# Worked solution: a target formation energy among crystals of space group P-3m1

Problem: which of 16 crystals of space group P-3m1 has a formation energy of -1.1047 eV/atom, within 0.0600 eV/atom? I calculate the formation energy with SevenNet-l3i5 in SevenNet, one candidate at a time. The mean atomic mass of each candidate is already known and listed below.

```
candidate   mean atomic mass (u)
TaMo2N3                    69.15
SrCa2P2                    45.94
Ga3Te2S                    82.74
Ta2NbCo9                   82.10
Ni2Pd                      74.60
ZnCoTe2                    94.88
LaAl2Pb2                  121.45
CoRu2Si6                   47.73
Ga3InCu4O8                 44.14
Hf2TiC2N                   73.81
MnCo9Pt2                   81.29
TaMoC2                     75.23
AlInCu2O4                  41.61
Hf2NbN3                    81.98
Co2Ir                     103.36
ZrTi2Pb3O9                 63.50
```

In earlier results for crystals of space group P-3m1, the formation energy is mostly higher when the mean atomic mass is higher. This tells me which candidate to try.

First I calculate AlInCu2O4: -1.5179 eV/atom. The value is too low, so the next candidate is CoRu2Si6, with a higher mean atomic mass of 47.73 u. It yields -0.4131 eV/atom. A straight line through the last two results puts the target at a mean atomic mass of about 43.90 u. Of the crystals left, Ga3InCu4O8 comes nearest (44.14 u), and it gives -1.2513 eV/atom. Too low. I move to a higher mean atomic mass and choose SrCa2P2 (45.94 u), which gives -1.1339 eV/atom. That matches the target of -1.1047 eV/atom within the tolerance, so I stop here.